## ZnNiCu2 (P4/mmm): adjusting strain along [001] under uniaxial stress to reach a chosen transverse strain

We want to find the strain along [001] under uniaxial stress at which the transverse strain of ZnNiCu2 (P4/mmm) reaches −0.541 %, within 0.100 %. To answer this, we run calculations with r2SCAN in the unnamed plane-wave code. Our runs are limited to the settings -3, -1.5, +1.5 and +3 %.

We begin with a run at +3 %, which gives −1.060 %. So far the result is too low. We know that a crystal that is stretched in one direction usually shrinks across it. This points to −1.5 %, which yields 0.582 %. From a linear estimate based on the last two runs, we expect the target near +1.6 %. We run at +1.5 %, the closest available setting, and obtain −0.540 %. The result falls within the tolerance, so no further run is needed.

The following table summarises each run of this search in the order it takes place.

```
strain (%)  transverse strain (%)
3                          −1.060
−1.5                        0.582
1.5                        −0.540
```